For AlB5P6 (Amm2), the pressure is changed until the volume per atom is 15.34 Å³, within 0.10 Å³. All runs are done with LDA in CP2K. Only the values 0, 1.5, 3 and 6 GPa can be sampled in the calculations.

We start at 0 GPa. The result is 16.47 Å³. The value so far is too high. We know that pressure lowers the volume per atom. The next run therefore used 3 GPa. It gave 15.11 Å³.

A setting between 0 GPa and 3 GPa is next, since the target lies between their results. At 1.5 GPa, the value is 15.69 Å³. The search stops here with no result within the tolerance. The neighbouring settings 1.5 GPa and 3 GPa bracket the target of 15.34 Å³. The closer one is 3 GPa, at 15.11 Å³. A linear estimate between them puts the target at about 2.4 GPa.

The runs are collected in the table that follows, in the order they were carried out.

| pressure (GPa) | volume per atom (Å³) |
|---|---|
| 0 | 16.47 |
| 3 | 15.11 |
| 1.5 | 15.69 |